The density of SiC (Pmma) depends on the pressure. The setting at which it reaches 3.224 g/cm³, within 0.008 g/cm³, is located here by calculations with r2SCAN+D4 in VASP. Only the settings 0, 2, 4 and 8 GPa are accessible to calculation.

A first calculation at 0 GPa yields 3.158 g/cm³. At this stage the result is too low. It is known that pressure raises the density, and the search therefore moves to 2 GPa, where the value is 3.190 g/cm³.

Drawing a straight line through the two most recent results, one expects the target at roughly 4.1 GPa. At 4 GPa, the nearest setting to this, the value is 3.220 g/cm³. It agrees with the target of 3.224 g/cm³ within the tolerance, which concludes the search.